Setting the band gap of Ce3ZrO8 (C2/c) by variation of biaxial strain in the (010) plane

The question addressed was at what biaxial strain in the (010) plane the band gap of Ce3ZrO8 (C2/c) would be 4.446 eV, with a tolerance of 0.010 eV. It was answered by a series of r2SCAN0 calculations in the unnamed code. The crystal structures had been relaxed beforehand with PBEsol. The calculations were restricted to 0, +1.2, +2.4 and +3.6 %, and no other settings were available.

The first run, at 0 %, gave 4.594 eV. Because the opening run sat at an extreme of the range and its result exceeded the target, the search continued from the one side left open. Setting +2.4 % was tried next and yielded 4.452 eV. This value satisfied the tolerance set for the target, and the search finished after two runs in total.